Calculations with r2SCAN, performed in VASP, are used to determine the biaxial strain in the (001) plane at which TiFePbBiO6 (Imm2) attains a mean nearest-neighbour distance of 1.996 Å, to within 0.001 Å. The set of settings at which calculations were possible is limited to 0, +1, +2 and +3 %.

A first run is made at 0 %, giving 1.980 Å. The search has so far produced a value that is too low. As stretching a crystal usually moves its atoms apart, the next run is made at +2 %, which returns 1.991 Å. The last two results, joined by a straight line, indicate a setting of about +2.9 %. The next run uses the closest available value, +3 %, and gives 1.997 Å. The result at +3 %, 1.997 Å, satisfies the target, so +3 % is taken as the answer.